Exercise: at which biaxial strain in the (001) plane does the mean nearest-neighbour distance of NiPtSi2 (Pmc2_1) reach 2.3169 Å, within 0.0010 Å? We answer this with calculations using PBE in VASP. Calculations are available only at -2.25, -1.5, -0.75 and 0 %.

The first run is at 0 %. It gives 2.3386 Å. We have a value that is too high. It is known that stretching a crystal usually moves its atoms apart. This points to -0.75 % as the next setting. That run gives 2.3312 Å.

By a linear estimate, the target is reached at about -2.20 %. We take -2.25 %, the nearest setting. The run gives 2.3166 Å. This meets the target of 2.3169 Å within the tolerance. The search took three runs.